The task is to determine the biaxial strain in the (001) plane at which the minimum direct gap of Ga3In2As5 (Imm2) reaches 1.37 eV, within 0.02 eV. This is addressed by calculations with revPBE0 in VASP. Prior to these calculations, all structures were relaxed with r2SCAN. Only the following settings can be evaluated: 0, +1, +2 and +3 %.

An initial run is made at +1 % and gives 1.25 eV.

With the value too low and only one run available, the correct direction is unknown. A run at +3 % gives 0.96 eV.

Drawing a straight line through the two most recent results gives an estimate of about +0.2 %. At 0 %, the nearest setting available, the value is 1.37 eV.

This is within the tolerance of the target, and the search ends.